Using VASP with PBEsol, we search for the share of Mg replaced by Cd at which the lattice parameter a of MgCN2 (R-3m) equals 5.639 Å to within 0.020 Å. Keep in mind that runs are possible at 0, 33.3, 66.7 and 100 % and at no other settings.

The first run, at 33.3 %, gives 5.792 Å. This is too high, and a single run does not tell us which way to go, so we make a second run at 0 %. It gives 5.638 Å. Since this falls within the tolerance, the search ends after two runs.